For LuYZrTa (Pmm2), we look for the pressure that brings the Fermi velocity to 2.82 ×10⁵ m/s, within 0.03 ×10⁵ m/s. Each run uses r2SCAN in VASP 6.6.1. The runs are limited to 0, 2, 4 and 8 GPa, and nothing in between.

We begin with 0 GPa, which gives 2.62 ×10⁵ m/s.

Starting at an end of the range, we get a value that is too low. That leaves one direction to search in. 4 GPa comes next and gives 2.73 ×10⁵ m/s.

A straight line through the last two runs hits the target at about 7.3 GPa. The nearest setting we can use is 8 GPa, and it gives 2.87 ×10⁵ m/s.

The results for the neighbouring settings 4 GPa and 8 GPa straddle 2.82 ×10⁵ m/s, but neither comes within the tolerance. 8 GPa is the closer of the two and gives 2.87 ×10⁵ m/s. Joining the two results with a straight line, we reach 2.82 ×10⁵ m/s at about 6.6 GPa.